Candidates are 11 crystals of two elements. Want transverse speed of sound at 1.50 km/s, within 0.20 km/s. PET-OMat-S in UPET, one at a time. Volume per atom of the candidates, from earlier calculations:

| candidate | structure | volume per atom (Å³) |
|---|---|---|
| LiH | rock salt | 7.98 |
| LaTl3 | Cu3Au type | 29.52 |
| SiO2 | Pbcn | 7.89 |
| ZrW | Cmmm | 18.61 |
| Co9Mo | P-6m2 | 11.38 |
| Al4Te3 | R-3m | 24.79 |
| VMn | CsCl type | 11.85 |
| Co7Ni | Fm-3m | 10.84 |
| Ga3Ge2 | P4/mbm | 20.10 |
| LaFe5 | P6/mmm | 15.44 |
| ReMo2 | Fmmm | 15.55 |

Earlier results on crystals of two elements: as the volume per atom rises, the transverse speed of sound mostly falls. A larger volume per atom usually means a lower transverse speed of sound. This guides which candidate to try.

Started with Co7Ni. Got 3.29 km/s. Too high. Next comes ReMo2, whose volume per atom is larger at 15.55 Å³. Its result is 2.84 km/s. Over target, so larger volume per atom next. Candidate ZrW, volume per atom 18.61 Å³. Result: 1.40 km/s. The crystal we looked for is found. The search ends.